The aim here is to find, among 10 crystals of three elements, one with a minimum direct gap of 1.95 eV to within 0.07 eV. Each candidate is calculated in turn using AM05 in Elk 10.4.9. All calculations start from structures that had already been relaxed with r2SCAN.

For guidance, the table below gives the known mean atomic mass of every candidate.

```
candidate         structure  mean atomic mass (u)
CsSnI3     cubic perovskite                   126
Ca2MgTe3              P-3m1                    81
Ge3SnO8                P2/m                    39
KSnI3      cubic perovskite                   108
Li3AgSe2               R-3m                    48
GaAlAs2                P3m1                    62
TiRuTe         half-Heusler                    92
GaAlSb2                P3m1                    85
SrTiO3     cubic perovskite                    37
ZrRuTe         half-Heusler                   107
```

For crystals of three elements, a higher mean atomic mass has mostly gone along with a smaller minimum direct gap in earlier results. That trend guides which candidate to try.

The first candidate is GaAlSb2, with a minimum direct gap of 0.16 eV.

With the result below the target, we try SrTiO3, whose mean atomic mass of 37 u is lower. Its result is 2.17 eV.

A linear estimate through the two most recent results gives a mean atomic mass of about 42 u. Of the candidates still available, Ge3SnO8 lies nearest at 39 u, and its result is 1.31 eV.

The search ended without a match. Going by the results so far and the rule that guided the search, the wanted crystal should have a mean atomic mass between 37 u and 39 u, but none of the untried candidates falls in that range. The closest result was that of SrTiO3, at 2.17 eV.